Find the biaxial strain in the (0001) plane for which the mean nearest-neighbour distance of TaNbAg2O6 (R3) is 2.0360 Å, to within 0.0010 Å. The mean nearest-neighbour distance comes from PBE calculations in VASP. The available settings are -2, -1, 0, +1 and +2 %. There are no runs at any other setting.

We start at 0 %. That gives 2.0326 Å.

Current value: too low. The physics says that stretching a crystal usually moves its atoms apart, so the next setting is +1 %, and it yields 2.0400 Å. Between 0 % and +1 % there is no further setting, and the target of 2.0360 Å lies between their results. Neither is close enough. The nearest is 0 % with 2.0326 Å, and a straight line through the two results crosses 2.0360 Å at about +0.5 %.